Screening crystals that contain silicon by minimum direct gap

The task is to find which of 10 crystals that contain silicon has a minimum direct gap of 2.2 eV, to within 0.1 eV. We work through the candidates one by one. The calculations use rev-vdW-DF2 in Quantum ESPRESSO. The table below lists the formation energy of each candidate. These values come from earlier calculations.

```
candidate  structure  formation energy (eV/atom)
AlSiPS          P3m1                      −0.576
SiPbS2F2      Pmn2_1                      −1.530
SiPbSbAs         R3m                       0.153
AlSiS           R-3m                      −0.672
SrSiS2F2      Pmn2_1                      −2.104
SiSnP2           R3m                      −0.002
SiSnC2         P-6m2                       1.070
SiC         P6_3/mmc                       0.256
Si3H           P-3m1                       0.040
AlSiTe          R-3m                      −0.255
```

For crystals that contain silicon, earlier results show that the formation energy and the minimum direct gap mostly move in opposite ways. So a higher formation energy points to a smaller minimum direct gap. I chose candidates with this in mind. The first candidate is Si3H. Its minimum direct gap comes out as 1.4 eV. That value is too low. We move to a lower formation energy and take AlSiS, whose formation energy is −0.672 eV/atom. The result is 1.3 eV. For AlSiS, the result went the wrong way. The rule of thumb does not hold here. The formation energy alone does not decide the result. The search goes on. Since the result is too low, we look for a lower formation energy. SrSiS2F2 has −2.104 eV/atom. Its result is 2.7 eV. A linear estimate from the last two results gives a formation energy of about −1.593 eV/atom. SiPbS2F2 is the closest of the remaining candidates, with −1.530 eV/atom. It gives 2.2 eV. It meets the target within the tolerance. The search needed four runs to find this crystal.